Using LDA in the unnamed plane-wave code, candidates from 13 crystals that contain germanium are calculated one after another until one has a band gap of 0.43 eV, within 0.10 eV. The mean nearest-neighbour distance of each candidate, known from earlier calculations:

<table>
<tr><th>candidate</th><th>mean nearest-neighbour distance (Å)</th></tr>
<tr><td>GeSeS (P2/m)</td><td>2.450</td></tr>
<tr><td>Zn2Ge (antifluorite)</td><td>2.539</td></tr>
<tr><td>NbAlSiGeO8 (I-4m2)</td><td>1.721</td></tr>
<tr><td>HfGeO4 (F-43m)</td><td>1.756</td></tr>
<tr><td>Si7Ge3 (Cm)</td><td>2.348</td></tr>
<tr><td>NiIrGe2 (Pmc2_1)</td><td>2.364</td></tr>
<tr><td>Co7Si2Ge2 (P3m1)</td><td>2.261</td></tr>
<tr><td>GeS2 (I-42d)</td><td>2.218</td></tr>
<tr><td>SiGe2SnO8 (C2/m)</td><td>1.829</td></tr>
<tr><td>LaNbGe2O8 (I-4m2)</td><td>1.828</td></tr>
<tr><td>MnRuGe (P6_3/mmc)</td><td>2.454</td></tr>
<tr><td>SiGe3O8 (P3m1)</td><td>1.659</td></tr>
<tr><td>Ti2SiGe (Pmmm)</td><td>2.594</td></tr>
</table>

Earlier results show a pattern for crystals that contain germanium. Those with a larger mean nearest-neighbour distance mostly have a smaller band gap, which guides the next pick. The search starts with HfGeO4, which gives 4.54 eV. Too high. Next comes Zn2Ge, with a larger mean nearest-neighbour distance of 2.539 Å, giving 0.00 eV. The last two results, on a straight line, call for a mean nearest-neighbour distance near 2.465 Å. MnRuGe comes closest with 2.454 Å and gives 0.00 eV. Too low. Next comes Si7Ge3, with a smaller mean nearest-neighbour distance of 2.348 Å, giving 0.43 eV. The match to 0.43 eV identifies this crystal as the one sought. Four runs were made in all.